At which biaxial strain in the (0001) plane does the band gap of Mg2ZnO3 (P-3m1) reach 2.969 eV, within 0.008 eV? WC calculations in FLEUR answer this. Geometries come from an earlier relaxation with PBEsol. Calculations are limited to the settings -0.75, 0, +0.75 and +1.5 %.

The first run, at −0.75 %, gives 3.133 eV. The first run used an end setting of the range and its result was too high, so only settings on one side remain. The next is 0 %, which gives 3.079 eV. From a straight line through the last two points, the target lies at about +1.53 %. At +1.5 %, the nearest available setting, the run gives 2.964 eV. That meets the target 2.969 eV within the tolerance. Search complete after three runs.